We look for the isotropic strain that brings the band gap of CsPbBr3 (cubic perovskite) to 1.50 eV, with a tolerance of 0.02 eV, using PBE calculations in the unnamed plane-wave code. Calculations are possible at -3, -2.4, -1.8, -1.2, -0.6 and 0 %, but not at any setting in between.

The first run, at 0 %, gives 1.78 eV.
At the extreme setting the value is too high. With no setting further out to try, the search has to continue on the opposite side, and -1.8 % is the next candidate. Its result is 1.58 eV.
From a straight line through the two most recent points, the target lies near -2.52 %. At -2.4 %, the nearest available setting, the result is 1.50 eV.
This is within the tolerance, so the search stops here.